# C (P6_3/mmc): finding the thickness of a hydrogen-capped film with (0001) faces that gives a target minimum direct gap

At which thickness of a hydrogen-capped film with (0001) faces does the minimum direct gap of C (P6_3/mmc) come to 3.438 eV, within 0.040 eV? We answered this with HSEsol calculations in VASP. Structural relaxation had been done with r2SCAN before these calculations. Only 4.1, 8.3, 12.4 and 16.5 Å are available as settings for the runs.

Starting at 4.1 Å, we obtain 3.877 eV. The result of the first run was too high. That run used a setting at the end of the range, so only one side was left to search. With 12.4 Å, the value was 3.206 eV. Between 4.1 Å and 12.4 Å the result crosses the target, so the next setting is 8.3 Å. It gives 3.424 eV. The search stops here, since the result matches 3.438 eV within the tolerance.